The formation energy of crystals of space group P4_2nm that contain fluorine and the selection of a candidate

To find which of 10 crystals of space group P4_2nm that contain fluorine reaches a formation energy of -3.10 eV/atom within 0.05 eV/atom, the candidates are calculated one by one with PBE+U in VASP 6.6.1. Listed below is the mean atomic mass of each candidate, which is already known.

```
candidate,mean atomic mass (u)
LiScCoF6,24.98
NaVMnF6,26.98
FeCuPdF6,37.76
VMnAuF6,46.32
NiAgRhF6,42.61
NaMnPdF6,33.15
Fe2AgF6,37.06
NaZnCoF6,29.03
ZnFeCuF6,33.20
ZnCoNiF6,33.00
```

Among crystals of space group P4_2nm that contain fluorine, a higher mean atomic mass has mostly gone with a higher formation energy in earlier results, and the choice of candidates follows this. Starting with VMnAuF6, the calculation gives -2.48 eV/atom. Next comes FeCuPdF6, chosen for its lower mean atomic mass of 37.76 u because the last result was too high, and it yields -1.93 eV/atom. The result for FeCuPdF6 moved away from the target, against the rule of thumb, so mean atomic mass is not all that counts. The search continues. Since the value is too high, a crystal with a lower mean atomic mass is chosen next. This is LiScCoF6, with 24.98 u, and it gives -3.41 eV/atom. From a straight line through the last two points, a mean atomic mass of about 27.66 u should meet the target. The nearest candidate left is NaVMnF6, at 26.98 u, giving -3.13 eV/atom. This crystal is therefore the one that was sought.